For Si3SnO8 (P3), the biaxial strain in the (0001) plane is varied until the calculated minimum direct gap equals 3.680 eV within 0.007 eV. All runs use PBE in CP2K. Before these calculations, the structures had been relaxed with PBEsol. Calculations are available only at the settings -3, -1.5, 0, +1.5 and +3 %.

Starting at +3 %, the calculation produces 3.542 eV. The result of the first run, made at an end of the range, is too low. Only settings on one side are left, and 0 % comes next, giving 3.639 eV. A straight line through the last two runs reaches the target at about -1.3 %. The nearest available setting is -1.5 %, which gives 3.667 eV. The value moved toward the target without reaching it. Continuing in the same direction, a run at -3 % gives 3.685 eV. This meets the target of 3.680 eV within the tolerance, and the search concludes after four runs.

For reference, the runs described above are given below in the order in which they were made.

| strain (%) | minimum direct gap (eV) |
|---|---|
| 3 | 3.542 |
| 0 | 3.639 |
| -1.5 | 3.667 |
| -3 | 3.685 |